This search covers 10 crystals of space group C2. The goal is a formation energy of -1.5785 eV/atom, within 0.1000 eV/atom. Candidates are calculated one at a time with MACE-MPA-0 in MACE.

For each candidate, the volume per atom is already known from previous calculations. The table collects them.

```
candidate       volume per atom (Å³)
Al2Ga3InSb4As2                23.151
K6TaNbSe16                    31.594
Sc2B2S5O                      17.197
TiCdSi2O7                     11.818
ZrSi3O8                       18.237
BaZn3Pb2O6                    16.729
Zn3SiGe2P6                    20.278
Na3Al2AgB2S8                  19.555
In5Sn                         27.431
LaY2ScSi4O14                  13.366
```

Among crystals of space group C2, a larger volume per atom mostly goes with a higher formation energy. This is known from earlier results. It guides the choice of candidates.

First comes Al2Ga3InSb4As2. The calculated formation energy is 0.0329 eV/atom. We are above the target. Next is BaZn3Pb2O6, with a smaller volume per atom of 16.729 Å³. Its result is -1.5614 eV/atom. This crystal meets the tolerance. The search ends after two runs.